Which of 9 crystals that contain cadmium has a band gap of 1.313 eV, within 0.080 eV? To find out, we calculate the band gap with HSE06 in VASP, one candidate at a time. The crystal structures were relaxed beforehand with PBE, a different method from the one used for these values. The table below gives the mean atomic mass, which is known for all candidates:

| candidate | structure | mean atomic mass (u) |
|---|---|---|
| Cd3TeSe2 | Immm | 103.8 |
| CdPbS2 | P3m1 | 95.9 |
| VAlCd4O8 | P2/m | 46.8 |
| Zn2CdHgS4 | P3m1 | 71.5 |
| Cd4TeSe3 | P3m1 | 101.8 |
| MnCdTe2 | P4/mmm | 105.6 |
| CdHgS2 | P-4m2 | 94.3 |
| Na2Li4CdCl8 | I4/mmm | 31.3 |
| MgZnCd2S4 | Pmmm | 55.3 |

Past results for crystals that contain cadmium point the way, since a higher mean atomic mass in these crystals has mostly come with a smaller band gap. Our first calculation, for VAlCd4O8, gives 1.469 eV. That is too high, so the next pick has a higher mean atomic mass: MgZnCd2S4, at 55.3 u. It gives 1.264 eV. That matches the target of 1.313 eV, so this crystal is the one the search was after.